## Finding the pressure at which Li2MoGeO6 (R-3) reaches a target volume per atom

Calculations with PBEsol in VASP 6.6.1 were used to determine the pressure at which Li2MoGeO6 (R-3) attains a volume per atom of 9.264 Å³, within 0.020 Å³. Within this study, runs can be made at 0, 2, 4, 6 and 8 GPa and at no other setting.

Starting from 0 GPa, we obtain 9.495 Å³. At this stage the result was too high. It is known that pressure lowers the volume per atom, so 2 GPa was chosen next, giving 9.382 Å³.

A straight line through the last two runs reaches the target at about 4.1 GPa. The nearest available setting, 4 GPa, gives 9.275 Å³. No further settings were tried, as this value falls within the tolerance. The search thus required three runs.